The volume per atom of WSnO5 (Cc) is to be brought to 11.497 Å³, within 0.030 Å³, by choosing the pressure. Each run is a PBEsol calculation in SIESTA. The available settings are 0, 2, 4 and 6 GPa. Runs cannot be performed anywhere else.

We start at 0 GPa and obtain 12.095 Å³. So far the result is too high, and pressure lowers the volume per atom. This points to 2 GPa, where we obtain 11.874 Å³.

A straight line through the last two runs reaches the target at about 5.4 GPa. The nearest available setting is 6 GPa, which gives 11.506 Å³. This falls within the tolerance, which ends the search.